**Finding the share of Ti replaced by Zr that gives TiNiGe (half-Heusler) a target density**

For TiNiGe (half-Heusler), the share of Ti replaced by Zr is varied until the density comes to 7.41 g/cm³ within 0.03 g/cm³. Runs use the unnamed code with PBE0. Only the settings 0, 25, 50, 75 and 100 % are available for runs.

At 75 %, the first calculation gives 7.26 g/cm³.

The result lies below the target, and a single run gives no direction. The run at 25 % gives 6.94 g/cm³.

The last two runs give a linear estimate of about 98 %, so the next run is at 100 %, the nearest available setting. It gives 7.42 g/cm³.

That is close enough to 7.41 g/cm³, and no further runs are made.